Among 12 crystals of space group C2/m, a crystal with an effective hole mass of 1.967 mₑ, within 0.070 mₑ, is sought. Each effective hole mass comes from a PBE calculation in the unnamed plane-wave code, done one candidate after another.

From earlier calculations, the band gap is known for every candidate:

```
candidate   band gap (eV)
KLaHf2O6            3.810
Sc2Al3GaN6          1.736
TlAu7O4             0.672
Al2Ga3InN6          1.143
Pb2SO5              3.168
HfTi3O8             1.948
Y2AlN3              0.677
AlIn2N3             0.485
Y2ScAl3N6           0.790
ZrTiZn2O6           2.282
Sc4Al3InN8          1.067
SiPb2N2Cl2          2.540
```

Earlier results for crystals of space group C2/m show that those with a larger band gap mostly have a larger effective hole mass, and this guides the choice. The first candidate is SiPb2N2Cl2, with an effective hole mass of 1.326 mₑ. Too low. Next comes Pb2SO5, whose band gap is larger at 3.168 eV, and it gives 1.976 mₑ. Here the result falls within the tolerance, identifying this crystal as the one looked for.